Strain along [0001] under uniaxial stress and the density of VFeC (P3m1)

Problem: determine the strain along [0001] under uniaxial stress that gives VFeC (P3m1) a density of 6.289 g/cm³ ± 0.004 g/cm³. Method: revPBE, as run in VASP. Only the settings -0.8, 0, +0.8 and +1.6 % can be computed.

The first run, at −0.8 %, gives 6.370 g/cm³. So far the value is too high. It is known that stretching a crystal usually lowers its density. The search therefore moves to +0.8 %, with the result 6.317 g/cm³. A straight line through the last two runs reaches the target at about +1.65 %. The nearest available setting is +1.6 %, which gives 6.289 g/cm³. The target is reached within the tolerance after three runs, and the search ends here.